Target: a density of 3.09 g/cm³ for BP (wurtzite), within 0.01 g/cm³. Setting varied: pressure. Method: PET-MAD-S 1.6 in UPET 0.3.1. Only the settings 0, 2.5, 5, 7.5 and 10 GPa can be used here, so any value in between has to be judged from these runs.

We start at 0 GPa. This gives 2.96 g/cm³.

The current value is too low, and pressure raises the density. This points to 5 GPa as the next setting. The run gives 3.05 g/cm³.

From a linear estimate through the last two points, the target should be reached at roughly 7.2 GPa. Running at the nearest setting, 7.5 GPa, gives 3.08 g/cm³.

That meets the target within the tolerance, which ends the search after three runs.

All of the runs discussed so far are summarised below, in the order in which they were performed.

```
pressure (GPa)  density (g/cm³)
0                          2.96
5                          3.05
7.5                        3.08
```